## Finding the biaxial strain in the (001) plane that gives La2Ga5In5Ni (I-4m2) the in-plane stress we want

Our goal here is an in-plane stress of -0.51 GPa for La2Ga5In5Ni (I-4m2), within 0.10 GPa. We vary the biaxial strain in the (001) plane and calculate each setting with SevenNet-0 in SevenNet 0.13.0. The runs are limited to -1.6, -0.8, +0.8 and +1.6 %, and nothing in between.

The first run, at -1.6 %, gives -0.91 GPa. Right now we are too low. Here the physics helps: more stretching needs more tensile stress. That points us to +0.8 %, which gives 0.49 GPa. If we draw a straight line through the last two points, it reaches the target near -0.91 %. We run the closest available setting, -0.8 %, and get -0.49 GPa. Close enough: the result sits within the tolerance, so the search ends here.